# Adjusting thickness of a film with (110) faces to reach a chosen ionisation energy in GaP (zinc blende)

Goal for GaP (zinc blende): find the thickness of a film with (110) faces that gives an ionisation energy of 5.57 eV, to within 0.01 eV. Runs are done in VASP at the PBEsol level. Calculations are limited to 3.9, 7.7, 11.6 and 15.4 Å.

Beginning with 11.6 Å, the value comes out at 5.31 eV. The value is below the target. To learn the direction, 3.9 Å is tried next and gives 5.57 eV. That meets the target: 3.9 Å, with 5.57 eV, after two runs.